For InP (zinc blende), the share of In replaced by B giving a volume per atom of 19.372 Å³ within 0.700 Å³ is sought through PBEsol calculations in VASP. We considered exclusively the values 0, 25, 50, 75 and 100 %.

A first calculation at 25 % returns 21.172 Å³.
Above target after one run, the search continues at 0 %, with a result of 25.380 Å³.
The last step went the wrong way, so 50 %, on the other side, is next. It gives 17.512 Å³.
Although the target of 19.372 Å³ falls between the results for 25 % and 50 %, neither neighbouring setting is within the tolerance. The nearest result, 21.172 Å³, comes from 25 %. Interpolating linearly gives an estimate of about 37 %.